Adjusting pressure to reach a target lattice parameter c for CoNiPt2Si2 (R3m)

PBEsol calculations in VASP 6.6.1 are used to find the pressure at which CoNiPt2Si2 (R3m) has a lattice parameter c of 18.4495 Å, to within 0.0600 Å. Only the settings 0, 5, 10 and 20 GPa are open for runs.

First run at 0 GPa: 19.0893 Å.

So far the result is too high. Because pressure usually shortens the lattice parameters, the search moves to 10 GPa. The result there is 18.4757 Å.

That is near enough to 18.4495 Å, so the search ends after two runs.